**The mean nearest-neighbour distance of ZrN (rock salt) as a function of pressure**

At what pressure would the mean nearest-neighbour distance of ZrN (rock salt) reach 2.2769 Å, within 0.0010 Å? Calculations with optB88-vdW in VASP 6.6.1 were used to find out. Only a fixed set of settings was available for the simulations: 0, 2.5, 5, 7.5 and 10 GPa.

The initial run was made at 0 GPa and gave 2.2986 Å. With the current value too high, the search drew on a basic fact: pressure usually brings the atoms closer together. Following it, the next run was made at 5 GPa and gave 2.2840 Å. A straight line through the last two runs reached the target at about 7.4 GPa. The nearest available setting was 7.5 GPa, which gave 2.2772 Å. With that, the target of 2.2769 Å was met, and the search stopped.

For reference, the runs appear below in the sequence in which they were performed.

| pressure (GPa) | mean nearest-neighbour distance (Å) |
|---|---|
| 0 | 2.2986 |
| 5 | 2.2840 |
| 7.5 | 2.2772 |